This page tracks a search: what biaxial strain in the (001) plane brings the minimum direct gap of Li6HS2I (C2) to 3.796 eV, to within 0.004 eV? The calculations use PBE+D3(BJ) in Quantum ESPRESSO 7.5. All structures come from a prior relaxation with PBEsol. We pick the answer from -3, -1.5, 0, +1.5 and +3 %, because those are the only settings we can run.

We begin with -3 %, which gives 3.822 eV. Our first run sits at an extreme setting, and its value comes out too high. Only settings on one side remain, so we try -1.5 % next, which gives 3.795 eV. This meets the target of 3.796 eV within the tolerance, which ends the search after two runs.